Target: a mean nearest-neighbour distance of 2.768 Å for InCuAg2 (P3m1), tolerance 0.002 Å. Variable: pressure. Calculations: r2SCAN in VASP. The set of permitted settings is 0, 2, 4 and 6 GPa. Runs outside this set are not possible.

The first run, at 0 GPa, gives 2.784 Å. Status: too high. Because pressure usually brings the atoms closer together, the search moves to 4 GPa, which yields 2.754 Å. Drawing a straight line through the last two points puts the target near 2.1 GPa. The run at 2 GPa, the closest available setting, gives 2.768 Å. This is within tolerance of the target, and the search ends.